# The mean nearest-neighbour distance of Ta7Co6 (R-3m) as a function of shear strain between [0001] and [11-20]

Goal: a mean nearest-neighbour distance of 2.5484 Å for Ta7Co6 (R-3m), within 0.0005 Å, by choice of shear strain between [0001] and [11-20]. The runs are done with SevenNet-0 in SevenNet. Only the settings 0, +0.75, +1.5 and +2.25 % are available for runs.

At 0 %, the first calculation yields 2.5585 Å.

The first result, taken at an end of the range, was too high. This leaves only one direction open. Running with +0.75 % gives 2.5550 Å.

A straight line through the last two runs reaches the target at about +2.16 %. The nearest available setting is +2.25 %, which gives 2.5482 Å.

The run at +2.25 % gives 2.5482 Å and meets the target. In total the search needed three runs.